At which pressure does the mean nearest-neighbour distance of InAg3 (Cu3Au type) come to 2.90 Å, within 0.01 Å? This is found out here by a series of calculations with PBEsol, carried out in VASP. Calculations can be run only at the following settings: 0, 2.5, 5 and 7.5 GPa.

The search is started at 0 GPa, where 2.93 Å is obtained. So far the result is too high. It is known that pressure usually brings the atoms closer together. Accordingly, 5 GPa is tried next, and 2.88 Å is obtained. From the last two runs, a straight line gives about 3.0 GPa for the target. The closest available setting, 2.5 GPa, is chosen, and 2.90 Å is found. The target is therefore met within the tolerance, and the search ends here after three runs.

A complete list of the runs, in the order in which they were made, is given below.

| pressure (GPa) | mean nearest-neighbour distance (Å) |
|---|---|
| 0 | 2.93 |
| 5 | 2.88 |
| 2.5 | 2.90 |